Among 10 crystals that contain nitrogen, one with a formation energy of -1.43 eV/atom, within 0.04 eV/atom, is sought. Candidates are calculated one at a time with PBEsol in SIESTA. Each candidate's volume per atom is known from earlier calculations and appears in the following table.

| candidate | structure | volume per atom (Å³) |
|---|---|---|
| VN | rock salt | 8.5 |
| MgGaN | P4/nmm | 12.7 |
| AlGaSbN | Pmm2 | 18.5 |
| LaSc4InN6 | C2/m | 12.7 |
| Sc3InN4 | Pm-3m | 11.6 |
| Ta2Nb3CN4 | Cm | 10.8 |
| KTiCuN2 | P-4m2 | 15.6 |
| SrLi4N2 | I4_1/amd | 14.0 |
| TiNbN | Pmn2_1 | 12.6 |
| TiWCN | P2/m | 9.8 |

Within crystals that contain nitrogen, volume per atom and formation energy mostly rise together in earlier results, with a larger volume per atom giving a higher formation energy. This guides which candidate comes next.

The first candidate is SrLi4N2, and its formation energy comes out as -0.65 eV/atom. Too high, so the search moves to a smaller volume per atom. TiWCN, at 9.8 Å³, gives -0.90 eV/atom. That lies above the target. Choosing a smaller volume per atom leads to VN, at 8.5 Å³, which gives -1.41 eV/atom. It is therefore the crystal that was sought, and no further candidates need checking.